What share of As replaced by Sb gives AlAs (zinc blende) the shear modulus we want?

The aim is to find the share of As replaced by Sb that gives AlAs (zinc blende) a shear modulus of 33.3 GPa, within 0.5 GPa. This is worked out with a series of calculations using PBEsol in VASP. Only 0, 25, 50, 75 and 100 % are available as settings for the runs.

We start at 25 % and get 36.0 GPa. That is too high, and a single run does not show which way to go, so the next run is at 50 %. It gives 33.2 GPa. With this result inside the tolerance, the search is complete after two runs.